Here the search runs over 13 crystals that contain bismuth: the aim is a bulk modulus of 51.45 GPa, within 5.00 GPa, and each candidate is calculated on its own with SevenNet-0 in SevenNet 0.13.0.

The formation energy of every candidate is known from earlier calculations and is listed here.

| candidate | formation energy (eV/atom) |
|---|---|
| Ba2ScBiO6 (P4/mmm) | -2.42 |
| Li2Cu4BiAsO8 (P4mm) | -1.08 |
| TaBi2SbO8 (Cm) | -1.84 |
| ScBi (rock salt) | -0.69 |
| Sn4BiSb3O14 (R-3m) | -1.44 |
| LiMgBi (half-Heusler) | -0.24 |
| Y2ScBiO6 (R3) | -2.96 |
| K4AgAuBiSb (Cm) | -0.44 |
| Th2BiPTe2 (P-4m2) | -1.01 |
| Ni3Sn3Bi (Cm) | -0.19 |
| LiZr2BiO6 (R3) | -2.60 |
| NaYBi (I4/mmm) | -0.49 |
| Ca3In2Bi4 (Pnnm) | -0.57 |

Among crystals that contain bismuth, a higher formation energy has usually gone together with a lower bulk modulus. That pattern steers the search. Beginning with Y2ScBiO6, we obtain a bulk modulus of 134.75 GPa. Since the value is above the target, a crystal with a higher formation energy comes next. Li2Cu4BiAsO8, whose formation energy is -1.08 eV/atom, yields 56.56 GPa. From the last two results, the linear estimate is a formation energy of about -0.96 eV/atom. Th2BiPTe2 comes nearest among those not yet tried, with -1.01 eV/atom, and gives 70.88 GPa. Th2BiPTe2 goes the wrong way, which shows that the formation energy alone does not decide the outcome. The search continues. To bring the value down, the next choice has a higher formation energy: ScBi, at -0.69 eV/atom, giving 52.84 GPa. With that result, the search has found its crystal, after four runs.